Calculations with HSE03 in VASP 6.6.1 are used to find a share of In replaced by Ga for In8Se5S3 (single layer). At that setting, the ionisation energy should equal 6.34 eV within 0.01 eV. The crystal structures had been relaxed beforehand with PBE. The choice of setting is limited. A run can be made at 0, 25, 50 and 87.5 % only.

The search starts at 25 %, which gives 6.43 eV. The value is above the target. The direction to move is not yet known, so we try 50 %. The result is 6.40 eV.

Progress was made, but not enough. Moving further, to 87.5 %, we obtain 6.34 eV. The result is close enough to 6.34 eV. The search is complete after three runs.